Finding the biaxial strain in the (010) plane that gives SrCo2O3 (Cmmm) a chosen net spin moment per atom

Our target is a net spin moment per atom of 0.545 μB for SrCo2O3 (Cmmm), within 0.007 μB. We vary the biaxial strain in the (010) plane and calculate each setting with PBE in VASP. Here the calculation accepts only a few settings, namely -1.6, -0.8, 0, +0.8 and +1.6 %.

A first calculation at 0 % gives 0.558 μB. That is too high, and one run does not show which way to go, so we try +1.6 %. It gives 0.571 μB. The last two runs, joined by a straight line, put the target at about -1.60 %. We take -1.6 % as the nearest setting and find 0.438 μB. The target lies between the results at -1.6 % and 0 %, so we run next at -0.8 %, between the two. It gives 0.541 μB. We are now within the tolerance, so no further run is needed. The search takes four runs in total.